The aim of this part of the work was to locate the share of S replaced by Se for which the formation energy of LaSO (Cmce) equals -2.714 eV/atom within a tolerance of 0.004 eV/atom. The calculations were carried out with PBEsol in VASP 6.6.1. Since runs are possible only at 0, 25, 50, 75 and 100 %, the answer is restricted to these values.

At 50 %, the initial run gives -2.694 eV/atom. The result lies above the target. Because one run alone does not indicate the direction of change, we carried out a second calculation at 75 %, which yields -2.675 eV/atom. Drawing a straight line through the last two points suggests that the target is reached at roughly 24 %. At the nearest available setting, 25 %, the calculation yields -2.712 eV/atom. This value lies within the tolerance, so the search was complete after three runs.